## The minimum direct gap of LiCuBrCl (P3m1) as a function of thickness of a film with (11-20) faces

The goal is a minimum direct gap of 2.156 eV for LiCuBrCl (P3m1), with a tolerance of 0.010 eV. We vary the thickness of a film with (11-20) faces and calculate each case with PBEsol in GPAW with local orbitals. Runs can only be made at 3.9, 7.8, 11.6 and 15.5 Å.

A first calculation at 7.8 Å gives 2.188 eV.
The result is too high, but one point alone does not show the direction. A second run at 15.5 Å gives 1.575 eV.
Since the target falls between the values at 7.8 Å and 15.5 Å, we try 11.6 Å, a setting in between. The result is 2.160 eV.
We are now within the tolerance, and the search is complete.

All runs mentioned above are shown in the table below. Their order follows the order of the work.

```
thickness (Å)  minimum direct gap (eV)
7.8                              2.188
15.5                             1.575
11.6                             2.160
```